The aim is to find the pressure giving CoMo2 (fluorite) a density of states near the Fermi level of 1.273 states/eV per atom, accurate to 0.006 states/eV per atom. Each run is a PBE calculation in GPAW. The set of possible runs is fixed: 0, 2.5, 5 and 10 GPa.

At 0 GPa, the first value obtained is 1.390 states/eV per atom. With the first run at the end of the available range and its result too high, the search can only move one way. Next is 5 GPa, which gives 1.323 states/eV per atom. The linear estimate based on the last two results is about 8.7 GPa, so the next run is at 10 GPa, the nearest available setting. It gives 1.275 states/eV per atom. That is close enough to the target of 1.273 states/eV per atom, and the search stops after three runs.